GLLB-SC calculations in GPAW locate the pressure that gives GeSnO2 (Cmc2_1) a band gap of 2.272 eV, within 0.020 eV. The structures are relaxed with rev-vdW-DF2 first and then used as they are. The available runs cover 0, 1, 2 and 4 GPa and no settings in between.

The first run, at 0 GPa, gives 2.750 eV.

The search opens at the extreme end of the range, and the result there is too high. That leaves settings on one side only. We run 1 GPa next and obtain 2.606 eV.

A straight line through the last two runs reaches the target at about 3.3 GPa. The nearest available setting is 4 GPa, which gives 2.281 eV.

This lies within the tolerance around the target of 2.272 eV, so the search stops after three runs.